Searching crystals of three elements for a wanted longitudinal speed of sound

Here is how I searched 13 crystals of three elements for a longitudinal speed of sound of 6.063 km/s, within 0.200 km/s. The runs used PET-OMAD-S in UPET 0.3.1, one candidate at a time. Below is what earlier calculations give for the mean nearest-neighbour distance of each candidate.

| candidate | mean nearest-neighbour distance (Å) |
|---|---|
| TaNbSb4 (P2/c) | 2.84 |
| KLaS2 (R-3m) | 2.98 |
| Hf4TiN5 (C2/m) | 2.20 |
| KNa5Sb2 (P3m1) | 3.16 |
| CsSnP (P6_3mc) | 2.90 |
| PdPtGe (Pm) | 2.50 |
| Al4RuOs (Cmmm) | 2.59 |
| GaMo6Bi (Pm-3) | 2.52 |
| KHgCl3 (cubic perovskite) | 2.83 |
| TaNb2B6 (R-3m) | 2.00 |
| Zr4SiC (Imma) | 2.35 |
| Sc4AlN5 (I4/m) | 2.16 |
| SrCaF4 (P4/mmm) | 2.40 |

Among crystals of three elements, a larger mean nearest-neighbour distance mostly goes with a lower longitudinal speed of sound. That guides the choice here. SrCaF4 came first, with a result of 5.782 km/s. The result was below the target. So I went to a smaller mean nearest-neighbour distance and chose Zr4SiC (2.35 Å). That gave 4.661 km/s. Zr4SiC went the wrong way, despite the rule of thumb. Mean nearest-neighbour distance clearly isn't the whole story. The search continued. To raise the result, we choose a smaller mean nearest-neighbour distance. The candidate Sc4AlN5 (2.16 Å) gives 9.850 km/s. A straight line through the last two results puts the target at a mean nearest-neighbour distance of about 2.30 Å. Of those left, Hf4TiN5 comes nearest, at 2.20 Å. It gave 5.938 km/s. That matches 6.063 km/s within the tolerance. This is the one. It took four runs.